We want the biaxial strain in the (001) plane at which PdPtSe4 (P2_1/c) has a density of 7.455 g/cm³, to within 0.010 g/cm³. To find it we run optB88-vdW in CP2K 2026.2 at several settings. Only -1, -0.5, 0, +0.5 and +1 % are available as settings for a run.

At 0 % the result is 7.341 g/cm³. The value so far is too low. Since stretching a crystal usually lowers its density, the next setting to try is -1 %, which gives 7.452 g/cm³. That is within the tolerance, so the search ends here.